At which biaxial strain in the (10-10) plane does the strain normal to the plane of AlGa (R-3m) reach 1.9 %, give or take 0.4 %? Calculations with MACE-MPA-0 in MACE 0.3.16 can answer that. The choice is limited to the settings that can actually be calculated, namely -3, -1.5, +1.5 and +3 %.

At +3 %, the first calculation comes out at -3.4 %. The value so far is too low. Since a crystal that is stretched in a plane usually gets thinner across it, the next setting to try is +1.5 %, which gives -1.8 %. Drawing a straight line through the last two results puts the target near -2.0 %. We take -1.5 %, the closest setting on offer, and get 2.0 %. That is within the tolerance, so the search ends here after three runs.

The table below lists every run described above, in the order in which they were made.

| strain (%) | normal strain (%) |
|---|---|
| 3 | -3.4 |
| 1.5 | -1.8 |
| -1.5 | 2.0 |